At which biaxial strain in the (001) plane does the density of TiAl3 (I4/mmm) reach 3.56 g/cm³, within 0.01 g/cm³? I answer this question with calculations using LDA in VASP. The available data are limited to the settings -0.75, 0, +0.75 and +1.5 %.

The run at 0 %, with which I began, gives 3.51 g/cm³.

It is known that stretching a crystal usually lowers its density. With the current value too low, this points me towards -0.75 %, where the result is 3.56 g/cm³.

That is close enough to 3.56 g/cm³, and the search is complete.